Search over strain along [0001] under uniaxial stress for a target maximum zone-centre phonon frequency without LO shift in Al2InAs3 (P3m1)

The question is at which strain along [0001] under uniaxial stress the maximum zone-centre phonon frequency without LO shift of Al2InAs3 (P3m1) reaches 334.18 cm⁻¹, within 0.40 cm⁻¹. Calculations with SevenNet-l3i5 in SevenNet 0.13.0 answer it. Runs are available only at 0, +0.8, +1.6 and +2.4 %.

The first run, at 0 %, gives 340.02 cm⁻¹. The starting setting was the most extreme one available. Its value exceeded the target. Settings on the far side do not exist, so the search moved the other way. With +1.6 %, the value is 334.42 cm⁻¹. The target of 334.18 cm⁻¹ is reached within the tolerance. The search ends here after two runs.